Using r2SCAN in GPAW, we search for the pressure that gives Hf3Ti3C4 (P3m1) a lattice parameter c of 15.3499 Å, within 0.0300 Å. The settings available for the runs were 0, 4, 8, 12 and 16 GPa, and no others.

At 0 GPa, the first calculation gives 15.7803 Å.
The value so far is too high. Since pressure usually shortens the lattice parameters, the next setting should lie on the side that corrects this, so we try 4 GPa, which gives 15.6094 Å.
The last step went the right way but not far enough, so we go further, to 12 GPa. It gives 15.3303 Å.
The result is within the tolerance, so the search is complete after three runs in total.